WMoSe2S2 (P-6m2): the biaxial strain in the (0001) plane that gives the wanted mean nearest-neighbour distance

At which biaxial strain in the (0001) plane does the mean nearest-neighbour distance of WMoSe2S2 (P-6m2) come to 2.443 Å, within 0.001 Å? This is determined with PBE+D3(BJ) in VASP 6.6.1. No settings other than -4.5, -3, -1.5 and 0 % were considered in the runs.

At -3 %, the first run yields 2.451 Å. So far the value is too high. -4.5 % is tried next, since stretching a crystal usually moves its atoms apart. It gives 2.443 Å. This result lies within the tolerance, so no further runs are made.